Out of 14 oxygen vacancies in crystals that contain oxygen, which has a defect formation energy of 6.84 eV, within 0.20 eV? I computed candidates one after another with PBEsol in Quantum ESPRESSO.

Here are the candidates with their maximum shift of a host atom, taken from earlier calculations:

```
candidate   crystal structure                                               defect  max. shift of a host atom (Å)
Al2Ga2GeO8                 Cm            O vacancy (site 4 of 8), cell of 25 atoms                            0.4
BaZr2PbO6                Pmm2            O vacancy (2-fold site), cell of 29 atoms                            0.6
Sc2AlGaO6                  R3            O vacancy (site 2 of 2), cell of 39 atoms                            0.6
Zr4Pd2O                 Fd-3m                          O vacancy, cell of 27 atoms                            0.1
Ba2HfO4                I4/mmm           O vacancy (next to 2 Hf), cell of 34 atoms                            0.0
RbNaH2O2                   Pm            O vacancy (6-fold site), cell of 35 atoms                            1.1
BAsO4                     I-4                          O vacancy, cell of 29 atoms                            0.4
ZrHf2TiO8                  Pm  O vacancy (next to 3 Hf and 1 Zr), cell of 23 atoms                            0.1
Zr2SiGeO8                 I-4           O vacancy (next to 1 Si), cell of 23 atoms                            0.2
SiO2                    I-4m2            O vacancy (site 3 of 3), cell of 29 atoms                            0.3
CaCuO2                 P4/mmm                          O vacancy, cell of 31 atoms                            0.1
Si2CO6                     C2            O vacancy (site 3 of 3), cell of 35 atoms                            0.6
Y2HfSiO7                   Cm            O vacancy (site 1 of 5), cell of 32 atoms                            0.1
Mg3ZnO4                 Pm-3m  O vacancy (next to 4 Mg and 2 Zn), cell of 31 atoms                            0.2
```

The choice uses a trend from earlier results for oxygen vacancies in crystals that contain oxygen: where the maximum shift of a host atom is larger, the defect formation energy is mostly lower.

I started with the O vacancy in Zr4Pd2O. Its defect formation energy comes out as 6.13 eV.

Too low. A smaller maximum shift of a host atom should help, so the next candidate is the O vacancy in Ba2HfO4, with a maximum shift of a host atom of 0.0 Å. It gives 6.65 eV.

This crystal fits, so the search stops.